## Finding the pressure that gives B6P (R-3m) a chosen lattice parameter c

Calculations with MACE-MPA-0 in MACE are used to find the pressure at which B6P (R-3m) has a lattice parameter c of 11.7522 Å. A deviation of up to 0.0090 Å is accepted. A run can be set up at 0, 1.5, 3 and 4.5 GPa, but not at any other setting.

A first run at 0 GPa gives 11.8645 Å.

So far the result is too high. It is known that pressure usually shortens the lattice parameters. This points to 3 GPa as the next setting, which gives 11.7464 Å.

That meets the target within the tolerance, so the search finishes with two runs.

An interpolation between the runs puts exactly 11.7522 Å at about 2.85 GPa.